**Finding the right biaxial strain in the (001) plane for a chosen density in GaIn3SbAs3 (Pmm2)**

At which biaxial strain in the (001) plane does the density of GaIn3SbAs3 (Pmm2) reach 5.464 g/cm³, give or take 0.007 g/cm³? Calculations with PET-OMat-S+D3(BJ) in UPET can answer that. Runs are possible at -1, 0, +1 and +2 %, and at no other settings.

At 0 %, the first calculation comes out at 5.508 g/cm³. With the current value too high, we can use a simple physical fact. Stretching a crystal usually lowers its density. Following this, the search moves to +2 % and obtains 5.420 g/cm³. Drawing a straight line through the last two results puts the target near +1.0 %. We take +1 %, the closest setting on offer, and get 5.463 g/cm³. That is within the tolerance, so the search ends here after three runs.